We calculate the refractive index of 15 crystals that contain phosphorus one after the other with PBEsol in Quantum ESPRESSO, until a value lies within 0.1 of 1.6. For each candidate, the minimum direct gap is known from earlier calculations:

```
candidate,minimum direct gap (eV)
SiP2O7 (P6_3/m),6.061
Li5PS4Cl2 (Amm2),2.688
Zn2GaPN4 (I-4),2.942
B6P (R-3m),2.420
SrCa2P2 (P-3m1),1.845
AlGa2InP4 (P-4m2),1.350
Ag5PS4Cl2 (Amm2),1.583
B4PN3 (Pm),1.533
NaLi2P (Heusler),2.359
Ca3PF3 (Pm-3m),2.180
B2AsP (P3m1),2.381
CsAg2PS4 (I-42m),1.772
BPO4 (I-4),7.543
Al3AsP2 (I-4m2),1.740
CaMg2AsP (P3m1),1.958
```

Within crystals that contain phosphorus, earlier results link a larger minimum direct gap to a lower refractive index in most cases. Candidates are chosen with this in mind. First, Zn2GaPN4 is calculated. Its refractive index is 2.4. To bring the value down, SiP2O7 is chosen for its larger minimum direct gap of 6.061 eV. It yields 1.6. This crystal fits the requirement within the tolerance, which completes the search after two runs.